Identifying a crystal with a specified minimum direct gap among crystals of space group I-42d

Among 9 crystals of space group I-42d, a crystal is sought whose minimum direct gap lies within 0.1 eV of 4.0 eV. The minimum direct gap is obtained candidate by candidate from evGW0@r2SCAN calculations in VASP. The geometries were not relaxed in the present calculations. They had been relaxed earlier with r2SCAN.

The table below gives the known mean atomic mass for every candidate.

```
candidate  mean atomic mass (u)
LiInS2                     46.5
AlCuSe2                    62.1
InAgS2                     71.7
BeGeAs2                    57.9
NaInS2                     50.5
ZnGeAs2                    72.0
LiGaSe2                    58.7
LiInSe2                    69.9
AlAuSe2                    95.5
```

For crystals of space group I-42d, a higher mean atomic mass has mostly been accompanied by a smaller minimum direct gap in earlier results. This relation is used to direct the search.

1. The search started from LiInSe2, for which the calculated minimum direct gap is 3.1 eV.
2. Since the value falls short of the target, the next candidate was chosen with a lower mean atomic mass. This is LiGaSe2, at 58.7 u, and the result was 3.9 eV.

This crystal is therefore the one sought, and the search is concluded after two runs.